The following runs, performed with r2SCAN in the unnamed plane-wave code, seek the biaxial strain in the (100) plane that brings the density of AgInTe2 (I-42d) to 5.852 g/cm³, with a tolerance of 0.005 g/cm³. Calculations are available only at the following settings: -2.4, -1.6, -0.8 and 0 %.

A first calculation at 0 % returns 5.819 g/cm³. So far the result is too low. It is known that stretching a crystal usually lowers its density. The search therefore moves to −1.6 %, which yields 5.883 g/cm³. From the last two runs, a linear estimate puts the target at about −0.83 %. Of the settings available, −0.8 % lies closest, and there the result is 5.850 g/cm³. This lies within the tolerance around the target of 5.852 g/cm³, and the search ends after three runs.